### Which strain along [010] under uniaxial stress brings Mg5Zn2O7 (C2/m) to the wanted static permittivity

The question was at which strain along [010] under uniaxial stress the static permittivity of Mg5Zn2O7 (C2/m) reaches 13.28, within 0.20. I answered it with r2SCAN calculations in the unnamed plane-wave code. The setup allows runs at 0, +1.5, +3 and +4.5 %, but not at any other setting.

I started at 0 %, which gave 12.74.

Because the starting run was at the edge of the settings and fell short, the candidates narrowed to one side. Running +3 % gave 14.62.

Drawing a straight line through the last two results puts the target near +0.9 %, so I went to the closest setting, +1.5 %, and got 13.27.

Since that falls inside the tolerance, no further runs were needed. In total it took three runs.